The task: find the biaxial strain in the (001) plane at which GaInP2 (P-4m2) has a volume per atom of 23.821 Å³, give or take 0.030 Å³. Each trial is a GFN1-xTB calculation run in tblite. For this exercise, a calculation can be done at -1, 0, +1 and +2 %, but not in between or beyond these values.

At 0 %, the first calculation gives 24.064 Å³.

The value so far is too high. Since stretching a crystal usually gives it more volume, the next setting should be −1 %. It gives 23.842 Å³. That is close enough to the target of 23.821 Å³, and we can stop.